The question for ZnGa2O4 (spinel) is at which strain along [111] under uniaxial stress its volume per atom reaches 10.745 Å³, within 0.004 Å³. We answer it with PET-OMat-S calculations in UPET 0.3.1. The available settings are -1.5, -1, -0.5 and 0 %, and any answer must come from this list.

Our first calculation was done at 0 %. It gives 10.827 Å³. Our current value was too high. Physics helps here: stretching a crystal usually gives it more volume. That fixes the side of the next setting, -1 %, and the run there gave 10.771 Å³. The last two runs define a straight line that crosses the target at about -1.46 %. At -1.5 %, the closest setting we can use, the result is 10.743 Å³. This lies close enough to the target value of 10.745 Å³, so no further runs are needed.

Here is the full list of runs described in this section, in the order in which they were carried out.

| strain (%) | volume per atom (Å³) |
|---|---|
| 0 | 10.827 |
| -1 | 10.771 |
| -1.5 | 10.743 |